## Selection of crystals that contain chlorine by density

To find which of 14 crystals that contain chlorine came to a density of 1.687 g/cm³, within 0.090 g/cm³, candidates were calculated singly in VASP with PBEsol.

Each candidate's mean atomic mass had been known before the search and is given here.

```
candidate	mean atomic mass (u)
NaZnCl3 (cubic perovskite)	38.9
Cs2AgSbCl6 (Fm-3m)	70.8
Mg2SbCl (R-3m)	51.5
KCl (P6_3/mmc)	37.3
BeCl (P4/nmm)	22.2
KSrCl3 (cubic perovskite)	46.6
SrCl2 (fluorite)	52.8
CaCl2 (fluorite)	37.0
CuCl (zinc blende)	49.5
ClO (CsCl type)	25.7
CaCu2Cl4 (I4/mmm)	44.1
LiCu2Cl3 (Cmmm)	40.1
KCl (Cm)	37.3
LiCl (wurtzite)	21.2
```

In earlier results for crystals that contain chlorine, those with a higher mean atomic mass tended to have a higher density. Candidates were chosen with this in mind. The first candidate was LiCu2Cl3, whose density came out as 3.452 g/cm³. The result was too high, so a crystal with a lower mean atomic mass was taken next: LiCl, whose mean atomic mass is 21.2 u. It gave 1.749 g/cm³. This was the crystal sought, and the search ended after two runs.